The aim is to find the pressure at which HgPSe2 (R-3m) has a lattice parameter a of 3.8531 Å (tolerance 0.0010 Å). Calculations were run with PBE in CP2K. The available settings are limited to 0, 0.5, 1 and 1.5 GPa.

The search begins at 0 GPa, which yields 3.8702 Å. The current value is too high, and pressure usually shortens the lattice parameters. The search therefore continued with 1 GPa, which produced 3.8535 Å. This meets the target within the tolerance, and the search finished after two runs.